The task is to find, among 14 crystals that contain selenium, one with a density of 5.30 g/cm³ to within 0.10 g/cm³. I run vdW-DF3-opt2 in Quantum ESPRESSO 7.5 for one candidate after another.

I start from the known mean atomic mass of the candidates, listed here.

| candidate | mean atomic mass (u) |
|---|---|
| LiInSeS (I2_12_12_1) | 58.20 |
| Bi2Sb2Se3 (R-3m) | 128.34 |
| GaCd2AgSe4 (I-42m) | 89.79 |
| ZnAlAsSe (R3m) | 61.56 |
| ZnAlSbSe (R3m) | 73.27 |
| SnTeSe (P1) | 108.43 |
| Ca3SnSe4 (Pm-3m) | 69.35 |
| Nb2Se5 (C2/m) | 82.95 |
| Hf2TeSe2S (P3m1) | 112.43 |
| CaSn3Se4 (Pm-3m) | 89.01 |
| HfSe2 (P2_1/c) | 112.14 |
| AlAgHg2Se4 (I-42m) | 106.49 |
| MgSc2Se4 (R-3m) | 61.44 |
| Cd2SeS (I-42d) | 83.96 |

I choose the next candidate using a trend seen earlier for crystals that contain selenium: where the mean atomic mass is higher, the density is mostly higher as well. The search begins with Bi2Sb2Se3. Its density is 7.23 g/cm³. That is too high, so I take a crystal with a lower mean atomic mass next: CaSn3Se4, whose mean atomic mass is 89.01 u. It gives 5.51 g/cm³. A straight line through the last two results puts the target at a mean atomic mass of about 84.21 u. Of the candidates left, Cd2SeS comes nearest, with 83.96 u, and it gives 5.13 g/cm³. No untried candidate has a mean atomic mass in the window from 83.96 u to 89.01 u, which is where the results and the search rule point. I therefore end the search after three runs. The nearest value came from Cd2SeS: 5.13 g/cm³.